Using VASP and rev-vdW-DF2, a series of runs was performed on BN (R3m) to locate the pressure at which its lattice parameter c equals 9.51 Å within 0.06 Å. Results can be obtained at 0, 1.5, 3 and 4.5 GPa, but not at intermediate or further settings.

At 3 GPa, the initial calculation yields 9.15 Å. So far the value is too low. It is known that pressure usually shortens the lattice parameters. The search therefore continues with 1.5 GPa, and the result is 9.39 Å.

Moving in the same direction, the search continues at 0 GPa, as the previous step fell short. The result is 9.71 Å. The target of 9.51 Å lies between the results for 0 GPa and 1.5 GPa, which are neighbouring settings, but neither result falls within the tolerance. The closer of the two is 1.5 GPa, with 9.39 Å. Linear interpolation between the two results places the target at about 0.9 GPa.